This search looks for the share of Ta replaced by V that brings the lattice parameter a of Ta3NbO10 (Pm) to 5.1287 Å within 0.0300 Å, using VASP with r2SCAN. You can choose from 0, 33.3, 66.7 and 100 %. Other settings cannot be run.

Our first setting is 33.3 %, which gives 5.4381 Å. We are above the target, but one run does not give us a slope. At 0 %, the next run gives 5.6240 Å. A straight line through the last two runs reaches the target at about 89 %. The nearest available setting is 100 %, which gives 4.9869 Å. A linear estimate from the last two runs suggests 78 %. The nearest setting on offer is 66.7 %, and it gives 5.1259 Å. The result falls within the tolerance, which completes the search.

All runs are summarised in the following table, kept in the order in which they ran.

| share replaced (%) | a (Å) |
|---|---|
| 33.3 | 5.4381 |
| 0 | 5.6240 |
| 100 | 4.9869 |
| 66.7 | 5.1259 |